Runs with HSE06@PBE in GPAW 26.7.0 are used to find the biaxial strain in the (0001) plane at which NaLiTaNbO6 (R3) reaches a minimum direct gap of 5.118 eV. A deviation of up to 0.006 eV is accepted. All structures come from an earlier relaxation with PBEsol. The runs are limited to -0.75, 0, +0.75 and +1.5 %.

The search begins with a run at 0 %, which gives 5.083 eV. Too low so far. To find the direction, we try +1.5 %. The result is 5.006 eV.

A straight line through the last two runs reaches the target at about -0.68 %. The nearest available setting is -0.75 %. It gives 5.120 eV. The tolerance is met, so the search ends. It took three runs in total.